Among 10 crystals of space group Fd-3m that contain oxygen, a crystal with a longitudinal speed of sound of 5.199 km/s, within 0.080 km/s, is sought. Candidates are calculated one after the other with PBEsol in VASP.

The following table lists the mean nearest-neighbour distance of the candidates, taken from earlier calculations.

| candidate | mean nearest-neighbour distance (Å) |
|---|---|
| Lu2Hf2O7 | 2.095 |
| MoO2 | 2.036 |
| Ta2Hg2O7 | 2.054 |
| V2Cd2O7 | 1.938 |
| RbAlO2 | 2.140 |
| MnO2 | 1.900 |
| Al2Si2O7 | 1.805 |
| CsAlO2 | 2.160 |
| Ta2Cd2O7 | 2.046 |
| Ta2Zn2O7 | 2.022 |

The selection is guided by a trend seen in earlier results for crystals of space group Fd-3m that contain oxygen: where the mean nearest-neighbour distance is larger, the longitudinal speed of sound is mostly lower. A first calculation was made for Ta2Zn2O7, giving 5.705 km/s. Since the result was too high, Ta2Hg2O7 was chosen next for its larger mean nearest-neighbour distance of 2.054 Å. A value of 5.176 km/s was obtained. The result matches the target, 5.199 km/s, and this crystal is accepted. The search is completed after two runs.